Calculations with r2SCAN+D3(BJ) in GPAW 26.7.0 locate the strain along [100] under uniaxial stress that brings the minimum direct gap of W2Mo2Te5S3 (Pm) to 0.89 eV, within 0.01 eV. The computed data cover only the settings -1.5, -0.75, 0, +0.75 and +1.5 %.

Initially, at 0 %, the value is 0.93 eV. As the value is too high and the trend unknown, a second run at −1.5 % yields 1.00 eV. A straight line through the last two runs reaches the target at about +0.86 %, and the nearest available setting, +0.75 %, gives 0.89 eV. This is within the tolerance of the target, and the search ends.